Using VASP 6.6.1 with PBE+D3(BJ), we search for the strain along [11-20] under uniaxial stress at which the volume per atom of HfSeS (P3m1) comes to 23.16 Å³ within 0.02 Å³. Runs can be carried out at -1, 0, +1 and +2 % but not in between or beyond these settings.

The first run, at 0 %, gives 22.86 Å³. It is well established that stretching a crystal usually gives it more volume. With the current value too low, the sensible next choice is +1 %, and it yields 23.01 Å³. From a linear estimate based on the last two runs, the target lies at about +2.0 %. Running at +2 %, the nearest available setting, yields 23.15 Å³. This is close enough to the target of 23.16 Å³, within the tolerance, and the search ends after three runs.